# Tuning the strain normal to the plane of MnFeCoPt (Pmmm) by biaxial strain in the (100) plane

This section determines, by calculation with PET-OMat-S in UPET, the biaxial strain in the (100) plane that gives MnFeCoPt (Pmmm) a strain normal to the plane of 0.622 % to within 0.100 %. At settings other than -1, -0.5, +0.5 and +1 %, no runs could be done.

Starting at +1 %, one obtains −0.795 %. The current result is too low, and a crystal that is stretched in a plane usually gets thinner across it. This fixes the side on which the next setting is chosen. At −0.5 % the calculation gives 0.608 %. With this value the tolerance is met, and the search is complete.